The search covers 10 crystals that contain hafnium. Target: a volume per atom of 13.11 Å³, within 0.10 Å³. Each run is one WC calculation in SIESTA for one candidate.

We already have the mean atomic mass for all candidates. They are listed here.

| candidate | mean atomic mass (u) |
|---|---|
| ZrHfCo4Si2Ge2 (Amm2) | 70.69 |
| ZrHfSi2O8 (I-4m2) | 37.82 |
| HfSi (Cmmm) | 103.29 |
| BaSrHf2O6 (Fm-3m) | 67.79 |
| HfGeO4 (I-4m2) | 52.52 |
| BaHfO2F2 (R3m) | 64.30 |
| SrHfO2F2 (R3m) | 56.02 |
| HfMoN2 (P-6) | 75.61 |
| CaHfO2F2 (R3m) | 48.09 |
| HfZn2GeO6 (R3) | 47.79 |

Earlier results for crystals that contain hafnium show that a higher mean atomic mass mostly goes with a larger volume per atom. This guides the choice. We calculate BaHfO2F2 first. It gives 14.32 Å³. Too high. We move to a lower mean atomic mass and pick HfGeO4, whose mean atomic mass is 52.52 u. This gives 12.51 Å³. A straight line through the last two results reaches the target at a mean atomic mass near 56.42 u. The closest candidate still left is SrHfO2F2 (56.02 u), which gives 13.07 Å³. So this is the crystal we were looking for.